### Which biaxial strain in the (001) plane gives FeNi (P4/mmm) the wanted maximum zone-centre phonon frequency without LO shift

We search for the biaxial strain in the (001) plane that brings the maximum zone-centre phonon frequency without LO shift of FeNi (P4/mmm) to 496.92 cm⁻¹, allowing 1.00 cm⁻¹, using EAM in LAMMPS. Runs are possible only at -2, -1, 0, +1 and +2 %, so the answer is limited to these settings.

At 0 %, the first result is 511.05 cm⁻¹.

This is too high, and one run does not show which way to go. A second run at −1 % gives 504.48 cm⁻¹.

Drawing a straight line through the last two points gives about −2.2 %. The nearest setting we can use, −2 %, yields 497.18 cm⁻¹.

This is within the tolerance, so the search stops here.